## Finding the right biaxial strain in the (100) plane for the volume per atom of WMo (Cmmm)

Our aim was to tune the biaxial strain in the (100) plane until the volume per atom of WMo (Cmmm) came within 0.03 Å³ of 15.78 Å³. All runs were done in Quantum ESPRESSO 7.5 with PBE. Only the settings -3, -2, -1 and 0 % were possible for the runs.

At 0 %, the result is 15.98 Å³. Since stretching a crystal usually gives it more volume and our value was too high, it made sense to try −2 % next. That run gave 15.57 Å³. A straight line through the last two runs reaches the target at about −1.0 %. The nearest setting we can use is −1 %, and it gives 15.77 Å³. We stopped here, since this result is within the tolerance. In total the search took three runs.